## Adjusting the biaxial strain in its plane to set the mean nearest-neighbour distance of GaInS2 (single layer)

In this section, the biaxial strain in its plane was sought at which the mean nearest-neighbour distance of GaInS2 (single layer) reached 2.4305 Å to within 0.0010 Å. The runs were made with PBEsol in Quantum ESPRESSO. Only the settings -1, -0.5, 0, +0.5 and +1 % were open to calculation.

Starting at −0.5 %, the calculation gave 2.4216 Å. Because stretching a crystal usually moves its atoms apart, and the value up to this point was too low, 0 % was taken as the next setting. It yielded 2.4266 Å. A linear estimate from the last two runs placed the target near +0.39 %. The run was made at the nearest available setting, +0.5 %, and gave 2.4311 Å. Since the value was within the tolerance, the search concluded, having required three runs in all.

The complete record of runs, in the order in which they were made, is given in the following table.

\begin{tabular}{lr}
\hline
strain (\%) & mean nearest-neighbour distance (Å) \\
\hline
-0.5 & 2.4216 \\
0 & 2.4266 \\
0.5 & 2.4311 \\
\hline
\end{tabular}